**Setting the density of LaAlO3 (cubic perovskite) by adjustment of the pressure**

We seek the pressure at which LaAlO3 (cubic perovskite) attains a density of 7.097 g/cm³, within 0.020 g/cm³, using LDA calculations in GPAW 26.7.0. Calculations are, however, available only at 0, 3, 6, 9 and 12 GPa, so the answer must be drawn from these settings alone.

The first run, at 0 GPa, gives 6.752 g/cm³. It is known that pressure raises the density. As the result obtained so far is too low, the search moves accordingly to 3 GPa, where the value is 6.840 g/cm³.

Drawing a straight line through the two most recent results, one expects the target at roughly 11.8 GPa. At 12 GPa, the nearest available setting, the value is 7.084 g/cm³. This falls within the tolerance, and the search concludes after three runs.